# Which pressure gives BaSrPb2S6 (I-42m) the density we want

What pressure puts the density of BaSrPb2S6 (I-42m) at 5.158 g/cm³? Within 0.020 g/cm³ is good enough. We try settings one by one with PBEsol in VASP 6.6.1. We can't pick any setting we like. We can run at 0, 1, 2 and 3 GPa, and only there.

Let's begin at 0 GPa. We get 4.945 g/cm³.

So far the value is too low. We know that pressure raises the density. So the next setting is 2 GPa. It gives 5.160 g/cm³.

That is within the tolerance. We stop here.

Between the runs, an interpolation puts exactly 5.158 g/cm³ near 1.98 GPa.